In this exercise we ask at which share of Te replaced by Bi the lattice parameter b of Sb2Te2S (C2/m) reaches 4.1507 Å, within 0.0020 Å. We answer the question with r2SCAN+D3(BJ) calculations in VASP. Only 0, 8.33, 12.5 and 25 % are available as settings for the runs, and any answer must be chosen from among them.

We begin with a run at 12.5 %, which gives 4.1545 Å. The value lies above the target. Since one run does not show the direction, we try 0 % next, which gives 4.1239 Å.

Since the results at 0 % and 12.5 % bracket the target, the next run is at 8.33 %, in between, and gives 4.1502 Å. The result is within the accepted tolerance, so we can stop.